Screening crystals that contain selenium for a target band gap

To find which of 16 crystals that contain selenium reaches a band gap of 1.71 eV within 0.10 eV, candidates are calculated in turn with r2SCAN in GPAW. For each candidate, the mean nearest-neighbour distance has been computed before. The following table lists these values.

```
candidate   structure  mean nearest-neighbour distance (Å)
Zn4Te3Se          R3m                                 2.57
Cs4Si3Se3        Fmm2                                 2.88
NaCrSe2          R-3m                                 2.67
Cu3AgSe2         R-3m                                 2.55
CdHg2Se3         P3m1                                 2.67
YSeF             R-3m                                 2.34
AlAgSe2         I-42d                                 2.47
In2CdSe4          I-4                                 2.61
CdSnTeSe       P4/mmm                                 2.99
MgZn2HgSe4       Pmm2                                 2.50
Cd2TeSe        P4/mmm                                 2.94
AlCuSe2         I-42d                                 2.41
InAgSe2         I-42d                                 2.62
Mg2Zn2SeS3       P3m1                                 2.40
Zn3SnSe2S2       Cmm2                                 2.40
Zn4TeSe3        P-43m                                 2.48
```

Among crystals that contain selenium, a larger mean nearest-neighbour distance has mostly gone together with a smaller band gap in earlier results, and the search uses this as a guide.

The first calculation, for Zn4Te3Se, yields a band gap of 1.18 eV. The value is below the target. The next candidate therefore has a smaller mean nearest-neighbour distance: AlAgSe2, at 2.47 Å, gives 1.76 eV. This is the crystal the search was looking for, so no further candidates need to be checked.